At which share of Ge replaced by Si does the volume per atom of Ge (diamond) come to 20.66 Å³, within 0.10 Å³? To answer this, Tersoff calculations are run in LAMMPS at several settings. Runs are available only at the following settings: 0, 12.5, 50, 75 and 100 %.

At 50 %, the first calculation gives 21.27 Å³. The result lies above the target. With only one run, the direction is not yet known, so the next run is placed at 12.5 %. It gives 22.28 Å³.

The last two results define a straight line that reaches the target at about 73 %. Since the closest setting available is 75 %, the next run uses it and gives 20.64 Å³. The search is complete after three runs, because this value is within the tolerance.

Each run mentioned above is summarised in the table that follows, in the order it was made.

| share replaced (%) | volume per atom (Å³) |
|---|---|
| 50 | 21.27 |
| 12.5 | 22.28 |
| 75 | 20.64 |